# In-plane stress of PdPtSiGe (P2_1/m) and the biaxial strain in the (100) plane required for a given value

Which biaxial strain in the (100) plane gives PdPtSiGe (P2_1/m) an in-plane stress of -1.749 GPa, to a tolerance of 0.200 GPa? Runs with TPSS in VASP settle the question. Only the settings -1, -0.5, +0.5 and +1 % may be used for the runs.

A first run at -1 % gives -2.203 GPa. Given that more stretching needs more tensile stress, a value that is too low points towards +0.5 %. The run at that setting gives 1.134 GPa. The results at -1 % and +0.5 % lie on either side of the target. A run at the intermediate setting -0.5 % gives -1.098 GPa. The search ends without a setting within the tolerance. Neighbouring settings -1 % and -0.5 % give results on either side of -1.749 GPa. Of these, -1 % is closer, with -2.203 GPa. Interpolating linearly places the target at about -0.79 %.

The complete sequence of runs is tabulated below.

| strain (%) | in-plane stress (GPa) |
|---|---|
| -1 | -2.203 |
| 0.5 | 1.134 |
| -0.5 | -1.098 |